**Search for a specified maximum atomic spin moment in crystals that contain platinum**

The aim is to find, among 10 crystals that contain platinum, one whose maximum atomic spin moment equals 3.5 μB within 0.1 μB. Candidates are calculated one at a time with AM05, using VASP. For each candidate, the density of states near the Fermi level from earlier calculations is given below.

```
candidate              DOS within 0.2 eV of the Fermi level (states/eV per atom)
FeCo3Ni3Pt (P4mm)                                                            1.0
MnAgPtGe (F-43m)                                                             0.4
Ni3Pt (Cu3Au type)                                                           1.7
NiPt3 (Cu3Au type)                                                           1.6
MnPtSb (half-Heusler)                                                        0.3
Mn3CoNiPt (P4mm)                                                             0.7
MnNiPdPt (Pmmm)                                                              1.0
MnPt3 (Cu3Au type)                                                           0.8
CoNiPtRu3 (P4mm)                                                             1.4
Fe2Ni5Pt (P4/mmm)                                                            0.8
```

For crystals that contain platinum, earlier results indicate that the maximum atomic spin moment is mostly smaller where the density of states near the Fermi level is higher. This trend guides the search. The calculation begins with MnAgPtGe and yields 3.7 μB. This is above the target, so a crystal with a higher density of states near the Fermi level is next: Mn3CoNiPt, with 0.7 states/eV per atom. It gives 3.6 μB. With a result matching 3.5 μB, this crystal is the one sought, identified after two runs.